Among 15 crystals that contain nickel, we look for one whose longitudinal speed of sound comes to 3.60 km/s within 0.09 km/s, calculating the longitudinal speed of sound with SevenNet-0 in SevenNet for one candidate after another.

The table below gives the volume per atom of every candidate, taken from earlier calculations.

```
candidate    structure  volume per atom (Å³)
Mn2Co3Ni3         P4mm                11.175
Ni3PtGe4        Pmc2_1                14.384
Fe2Ni5Rh          Pmmm                11.511
Ni2Pt2SiGe3         Pm                14.903
MnNi2Pt           Pmm2                12.571
Zr3NiSi4            Pm                16.943
NiIrSi2           Pmm2                12.795
NiCu2Ir             Cm                12.364
NiAu2Pd3Sn2       Pmm2                16.879
ZnInNiSn          P3m1                19.450
Fe2Ni9Pt          Cmmm                11.338
NiCu3Pt2            Cm                13.026
Ni2BiSb          P-6m2                18.559
CoNi3Si2        Pmc2_1                10.897
VNiRu2Si2       Pmc2_1                12.756
```

Earlier results for crystals that contain nickel show that those with a larger volume per atom mostly have a lower longitudinal speed of sound. This guides the choice among the candidates. For the first candidate, CoNi3Si2, the longitudinal speed of sound is found to be 5.77 km/s. To bring the result down, a crystal with a larger volume per atom is chosen, namely Zr3NiSi4 at 16.943 Å³, and it yields 6.23 km/s. The result for Zr3NiSi4 has moved away from the target, against the rule of thumb, so the volume per atom cannot be all that counts. The search nevertheless goes on. Since the result exceeds the target, we turn to a larger volume per atom and take ZnInNiSn, with 19.450 Å³, which gives 3.62 km/s. The value lies within the tolerance, so this is the crystal the search was meant to find.